## A target minimum direct gap among crystals that contain nitrogen

The aim is to find, among 11 crystals that contain nitrogen, one with a minimum direct gap of 2.979 eV (tolerance 0.200 eV). Each candidate is calculated in turn with HSE06 in VASP. Relaxation of the structures was done earlier with LDA. The known mean atomic mass of each candidate:

```
candidate  structure  mean atomic mass (u)
Ga4PN3         P-43m                  44.0
ScInN2          P3m1                  46.9
Li5GaTeN2     P4/mmm                  28.9
Sc2AlN3         Cmcm                  26.5
GaInN2         P-4m2                  53.1
ScAl3N4        P-43m                  22.7
Al2GaInN4       P3m1                  36.8
ScAlN2          R-3m                  25.0
Ga5InN6        P-3m1                  45.6
Ga2PN          P-4m2                  46.1
KNO3            Pnma                  20.2
```

Among crystals that contain nitrogen, a higher mean atomic mass has mostly gone with a smaller minimum direct gap in earlier results. The choice follows this.

For ScAlN2 (R-3m), the first candidate, the result is 3.935 eV. Since the value is too high, we pick Li5GaTeN2 with its higher mean atomic mass (28.9 u) and obtain 1.360 eV. A linear estimate from the last two results points to a mean atomic mass near 26.4 u, so we take Sc2AlN3 (26.5 u), the nearest remaining, and get 1.643 eV. The search ends without a match. The results so far and the search rule put the wanted mean atomic mass between 25.0 u and 26.5 u, and no untried candidate falls in that range. The closest result was that of ScAlN2 (R-3m), at 3.935 eV.